### Which of the crystals of space group Pm has the wanted formation energy

Using SevenNet-0 in SevenNet, we calculate the formation energy of 11 crystals of space group Pm one by one until one reaches −0.414 eV/atom, within 0.100 eV/atom.

Before the search begins, the mean atomic mass is already available for every candidate, as shown below.

| candidate | mean atomic mass (u) |
|---|---|
| CoPdPt2Si4 | 83 |
| Si5Ge8Sn6C | 72 |
| ZrHfTa2O8 | 63 |
| TiTaNb2O8 | 45 |
| Hf2TiVSi4 | 71 |
| TiSi5N8 | 21 |
| Mg6Zn3CdO10 | 31 |
| Zn2CdSnO4 | 53 |
| CuAg5Sn2 | 105 |
| Pd3PtGe4 | 101 |
| CoNi7Si4Ge4 | 55 |

To choose among the candidates, we use what earlier results for crystals of space group Pm show: a higher mean atomic mass mostly comes with a higher formation energy.

The first calculation, for TiSi5N8, gives a formation energy of −1.143 eV/atom.

The value is too low. A higher mean atomic mass should help, so TiTaNb2O8 (45 u) is next. Its result is −2.666 eV/atom.

The rule of thumb fails for TiTaNb2O8, whose result lies further from the target. Something besides the mean atomic mass plays a part, and the search continues. Since the result lies below the target, we turn to a crystal with a higher mean atomic mass. This is Pd3PtGe4, at 101 u, and it gives −0.474 eV/atom.

This crystal meets the target of −0.414 eV/atom, and the search stops after three runs.